## Sc4InN5 (R-3m): adjusting biaxial strain in the (0001) plane to obtain a required mean nearest-neighbour distance

For Sc4InN5 (R-3m), the question is which biaxial strain in the (0001) plane yields a mean nearest-neighbour distance of 2.2426 Å, within 0.0020 Å. The answer is sought through MACE-MPA-0 calculations performed with MACE 0.3.16. The runs were restricted to -3, -2, -1 and 0 %, and no other settings can be evaluated.

At -1 %, the initial calculation yields 2.2553 Å. At this stage the result is too high. It is known that stretching a crystal usually moves its atoms apart. The search therefore moves to -2 %, where the value is 2.2435 Å. The target is thereby reached within the tolerance, which ends the search after a total of two runs.